Finding the strain along [100] under uniaxial stress that gives MgZn2O3 (C2/m) the wanted minimum direct gap

Here we search for the strain along [100] under uniaxial stress at which the minimum direct gap of MgZn2O3 (C2/m) equals 1.73 eV to within 0.01 eV, using LDA in CP2K. The workflow supports runs at -0.8, 0, +0.8 and +1.6 % and at no other settings.

The first run, at 0 %, gives 1.76 eV. We are above the target but do not yet know which way to go, so we also run at +1.6 %. That gives 1.69 eV.

Following a straight line through the last two runs, the target falls at about +0.69 %. So the next run is at +0.8 %, the nearest available setting, giving 1.73 eV. With that, the result is within the tolerance and the search is done.